This entry searches 10 films that contain cadmium for one with an ionisation energy of 6.0 eV, allowing 0.1 eV. I calculate candidates in turn with PBE+D3, using GPAW. Structural relaxation was done beforehand with PBEsol. The band gap of each candidate is known from earlier calculations and is listed below.

```
candidate,crystal structure,film,band gap (eV)
CdZnS2(11-20),P3m1,7.9 Å,2.18
Mg2ZnCdO4(11-20),P3m1,6.6 Å,1.76
CdO(110),zinc blende,9.0 Å,0.53
CdTe(110),zinc blende,11.5 Å,1.36
Cd3TeSeS(010),Cm,8.7 Å,1.53
Cd2SnTeSe2(11-20),P-3m1,4.2 Å,1.40
Cd2H2BrClO2(11-20),P3m1,9.2 Å,2.70
Cd2AsCl(11-20),P3m1,8.8 Å,0.73
Cd2SeS(110),P4/mmm,5.5 Å,0.78
MgCdSe2(110),I-42d,8.5 Å,2.09
```

For films that contain cadmium, those whose band gap is larger have mostly had an ionisation energy that is higher as well, according to earlier results. That guides which candidate comes next. The calculation for Cd2SeS(110), the first candidate, gives 5.3 eV. That is too low, so the next candidate should have a larger band gap: Cd3TeSeS(010), with 1.53 eV. It gives 5.6 eV. The last two results, on a straight line, call for a band gap near 2.53 eV. Cd2H2BrClO2(11-20) comes closest with 2.70 eV and gives 6.7 eV. A linear estimate from the last two results gives a band gap of about 1.96 eV. The closest remaining candidate is MgCdSe2(110) (2.09 eV). Its result is 6.0 eV. So this is the crystal that fits the target of 6.0 eV. The search ends after four runs.